Question: what share of Ge replaced by Sn gives Si3Ge3N8 (Cc) a lattice parameter a of 8.0093 Å, within 0.0300 Å? The runs below use PBEsol as implemented in the unnamed code. Available settings: 0, 33.3, 66.7, 83.3 and 100 %. Calculations at other settings are not possible.

Starting at 66.7 %, I get 8.3515 Å.
Too high so far. I probe 100 % to see which way the value moves, and obtain 8.5671 Å.
The linear estimate from the last two runs is about 14 %. I run the closest setting, 0 %, and get 8.0190 Å.
The value is close enough to 8.0093 Å, so I end the search after three runs.

I summarise all of these runs in the following table, in the order made.

```
share replaced (%),a (Å)
66.7,8.3515
100,8.5671
0,8.0190
```